**Identifying a crystal with a given minimum direct gap among crystals of space group I-42d**

The task is to find, among 8 crystals of space group I-42d, a crystal whose minimum direct gap is 1.42 eV, within 0.10 eV. Each candidate is calculated in turn with rev-vdW-DF2 as implemented in VASP. The crystal structures had been relaxed with r2SCAN before these calculations. As a guide, the known values of the mean atomic mass are listed below for each candidate.

| candidate | mean atomic mass (u) |
|---|---|
| SiTe2 | 94.43 |
| AgGaS2 | 60.43 |
| Ti2GaPt2Sb | 112.90 |
| SiO2 | 20.03 |
| MgGeSb2 | 85.11 |
| MgGeP2 | 39.72 |
| MgGeAs2 | 61.69 |
| SiS2 | 30.74 |

Earlier results for crystals of space group I-42d show a tendency for the minimum direct gap to be smaller when the mean atomic mass is higher. This is used to guide the selection. We start with AgGaS2, which gives 1.00 eV. With the result below the target, we continue with MgGeP2, whose mean atomic mass is lower at 39.72 u. It gives 1.42 eV. With 1.42 eV, MgGeP2 meets the target, so two runs were needed in total.